Calculations with PBE in CP2K 2026.2 are used to find the strain along [001] under uniaxial stress at which the uniaxial stress of BaZr2PbO6 (Pmm2) matches −3.02 GPa, with a tolerance of 0.20 GPa. Runs were possible at -1.6, -0.8, +0.8 and +1.6 % only, and the discussion below is confined to these settings.

At −0.8 %, the initial calculation yields a value of −1.28 GPa. At −1.6 %, the calculation gives −2.88 GPa. This setting was selected because the preceding value was too high and because more stretching needs more tensile stress. This lies within the tolerance, and the search therefore ends after two runs.